## Pressure required for a given lattice parameter a in CoNiRuSi6 (P3m1)

The pressure giving a lattice parameter a of 3.82 Å ± 0.01 Å for CoNiRuSi6 (P3m1) is sought. Runs are made with PBE in VASP. Calculations can be carried out at 0, 1.5, 3 and 4.5 GPa and at no other settings.

Starting at 3 GPa, a value of 3.84 Å is found. Because pressure usually shortens the lattice parameters, and the value obtained so far is too high, the search was moved to 4.5 GPa. This run gave 3.82 Å. This is within the tolerance, and the search ends.